## Searching films with (11-20) faces for a given ionisation energy

The aim is to find, among 12 films with (11-20) faces, a crystal with an ionisation energy of 6.55 eV within 0.09 eV. Candidates are calculated one after another with r2SCAN in VASP 6.6.1.

The band gap of each candidate is known from earlier calculations and is listed below.

\begin{tabular}{lrrr}
\hline
candidate & crystal structure & film & band gap (eV) \\
\hline
CdS(11-20) & wurtzite & 6.2 Å & 2.4 \\
In5As4P(11-20) & R3m & 4.3 Å & 1.9 \\
AlGaInAs3(11-20) & P3m1 & 4.2 Å & 2.0 \\
LuGaO3(11-20) & R3c & 5.4 Å & 3.2 \\
Si3GeSn2(11-20) & P3m1 & 8.2 Å, H-capped & 1.2 \\
Sn3TeSe2(11-20) & P-3m1 & 4.4 Å & 1.3 \\
AlGa2In2Sb5(11-20) & R3m & 4.5 Å & 1.4 \\
BaAgAs(11-20) & P6\_3/mmc & 6.8 Å & 0.2 \\
CsLuS2(11-20) & R-3m & 6.0 Å & 2.2 \\
Ga2In3As5(11-20) & R3m & 4.2 Å & 1.8 \\
GaInAsN(11-20) & P3m1 & 3.7 Å & 2.1 \\
Al2InBP4(11-20) & P3m1 & 9.4 Å & 1.2 \\
\hline
\end{tabular}

For films with (11-20) faces, earlier results suggest that the band gap and the ionisation energy tend to rise together. Candidates with a larger band gap are therefore expected to have a higher ionisation energy.

1. The first candidate is CsLuS2(11-20), and its ionisation energy comes out as 4.00 eV.
2. The result lies below the target. The next candidate therefore has a larger band gap: LuGaO3(11-20), at 3.2 eV, which gives 6.59 eV.

This crystal meets the target within the tolerance, which ends the search after two runs.